### Which of the films with (11-20) faces that contain bismuth meets the surface energy requirement

Among 10 films with (11-20) faces that contain bismuth, the task is to find one with a surface energy of 0.377 J/m², within 0.020 J/m². The surface energy is calculated with PBEsol in the unnamed code, one candidate at a time. Earlier calculations give the mean nearest-neighbour distance of each candidate, as listed below.

```
candidate         crystal structure    film  mean nearest-neighbour distance (Å)
PtBi(11-20)               NiAs type   8.7 Å                                2.742
AgPtBi2(11-20)                P-3m1   8.9 Å                                2.760
Sr2ScBiO6(11-20)                R-3   8.7 Å                                2.102
InBiSbAs(11-20)                 R3m   4.1 Å                                2.753
KBiS2(11-20)                   R-3m  10.2 Å                                2.803
AlGaBi2(11-20)                 P3m1  11.2 Å                                2.724
NaBiO3(11-20)                   R-3   5.6 Å                                2.088
BiFeO3(11-20)                   R3c   8.2 Å                                1.959
K2ZnCdBi2(11-20)              P-6m2   7.2 Å                                2.952
InBiO3(11-20)                   R3c   8.8 Å                                2.125
```

In earlier results for films with (11-20) faces that contain bismuth, the mean nearest-neighbour distance and the surface energy mostly move in opposite directions, so that a larger mean nearest-neighbour distance tends to mean a lower surface energy. The candidates are picked with this in mind.

1. First, NaBiO3(11-20) is calculated, giving 0.746 J/m².
2. That is too high. A candidate with a larger mean nearest-neighbour distance is needed, so AlGaBi2(11-20) (2.724 Å) comes next and gives 0.378 J/m².

With this result, the search for a crystal near 0.377 J/m² is complete.